# A crystal with a specified minimum direct gap from among crystals that contain phosphorus

The aim was to identify, among 13 crystals that contain phosphorus, a crystal whose minimum direct gap is 2.530 eV to within 0.080 eV, with each candidate calculated in turn by TPSS in VASP 6.6.1. The crystal structures used in these calculations had previously been relaxed at the r2SCAN level.

Each candidate's mean atomic mass, known in advance, is listed below.

```
candidate      structure  mean atomic mass (u)
HfP2S6              Fdd2                 48.09
Ga2AsP               R3m                 61.34
TaNb2PO10             Pm                 39.84
KNiPS4          P4_2/mnm                 36.71
Al7Sb3P4             R3m                 48.43
GaIn5SbP5           Pmm2                 76.70
ZnCdGe2P4            I-4                 55.87
AlGa3InAs4P           Cm                 68.16
AlP          zinc blende                 28.98
MgCuP             P4/nmm                 39.61
Ga5As4P              R3m                 67.93
Y2CdP2Br2            R3m                 73.14
SrMg2AsP            P4mm                 48.43
```

Among crystals that contain phosphorus, a higher mean atomic mass has mostly gone with a smaller minimum direct gap in earlier results, and the choice of candidates is guided by this.

We began with AlP, whose minimum direct gap comes out as 3.540 eV. Being too high, this led us to a candidate with a higher mean atomic mass, namely HfP2S6 (48.09 u), for which the calculation gives 2.516 eV. This crystal is therefore the one that was looked for, and the search ends after two runs.